Which of 11 crystals of space group R3m that contain arsenic has a mean nearest-neighbour distance of 2.527 Å, within 0.030 Å? The mean nearest-neighbour distance is calculated with r2SCAN in VASP 6.6.1, one candidate at a time.

Known mean atomic masses of the candidates:

```
candidate	mean atomic mass (u)
K4MgAsP	40.94
InB3As2N2	40.64
Ba3AsPO8	49.68
Al5SbAsP3	42.45
AlB4As4N	38.39
ZnIn4As4S	85.64
Ga2In3Sb3As2	99.90
Al3In2As3N2	56.34
Ga2SbAs	84.03
In5Sb2As2P	99.84
Al2Ga2SbAs3	67.49
```

For crystals of space group R3m that contain arsenic, a higher mean atomic mass has mostly been found together with a larger mean nearest-neighbour distance in earlier results. The next candidate was selected on this basis.

1. The first candidate is InB3As2N2. Its mean nearest-neighbour distance comes out as 1.770 Å.
2. This is too low, so a crystal with a higher mean atomic mass is taken next: Ga2SbAs, with 84.03 u. It gives 2.518 Å.

With this result the search ends, since this crystal is the one being looked for.